For AlP (wurtzite), which pressure gives a mean nearest-neighbour distance of 2.3476 Å? A result within 0.0030 Å counts. We find out with PBEsol in VASP 6.6.1. Keep the available settings in mind. They are 0, 2, 4 and 8 GPa, and nothing in between.

The first try is at 0 GPa, and it gives 2.3665 Å. The last value was too high. Since pressure usually brings the atoms closer together, the right move is toward 4 GPa. The result there is 2.3336 Å. A straight line through the last two points meets the target at roughly 2.3 GPa. So we try 2 GPa next. The result is 2.3493 Å. This is close enough to the target of 2.3476 Å, and we stop after three runs.